One of 10 crystals that contain sulfur is wanted with an elastic constant C44 of 24 GPa, within 1 GPa. Candidates are calculated one at a time with PET-OMAD-S+D3(BJ), using UPET.

Each candidate's volume per atom has been calculated before, and those values are collected below.

```
candidate   structure  volume per atom (Å³)
WMo3S8          P-6m2                  16.3
SrS         rock salt                  25.6
Mo4TeSe3S4       P3m1                  17.9
Al2Ga5InS8       P3m1                  20.8
ZnHgS2           P3m1                  21.4
Zn5TeS4           R3m                  20.2
Cd6TeSe3S2       P3m1                  27.0
Al4TeSeS2        P3m1                  23.0
Zn3Te2S          P3m1                  24.1
BiPS4             I-4                  21.7
```

The choice is guided by a trend seen in earlier results for crystals that contain sulfur: those with a larger volume per atom mostly have a lower elastic constant C44.

For Mo4TeSe3S4, the first crystal tried, the result is 26 GPa.

Since the value is above the target, the search moves to a crystal with a larger volume per atom, namely Zn5TeS4 (20.2 Å³), which gives 25 GPa.

This result is close enough to the target of 24 GPa, which makes this crystal the one sought.